**Finding the biaxial strain in the (0001) plane at which InSe (P6_3/mmc) reaches a target band gap**

In this protocol the biaxial strain in the (0001) plane is varied until the band gap of InSe (P6_3/mmc), calculated with HSE06@PBE in GPAW, matches 0.99 eV within 0.01 eV. As a preliminary step, the crystal structures had been relaxed with PBE+D3(BJ), and these structures were then used unchanged. Only the settings 0, +0.5, +1 and +1.5 % are admissible in the runs, which means that the search proceeds over these values alone.

At +1.5 %, the starting point of the search, the result is 0.70 eV. The extreme setting used in the first run produced a value that was too low, which leaves only one side of the range open. The run with +1 % follows and gives 0.80 eV.

The linear estimate from the last two runs places the target at roughly +0.05 %, so the next run is made at 0 %, the nearest setting available. It gives 0.99 eV. The target of 0.99 eV is thus met within the tolerance, which concludes the search.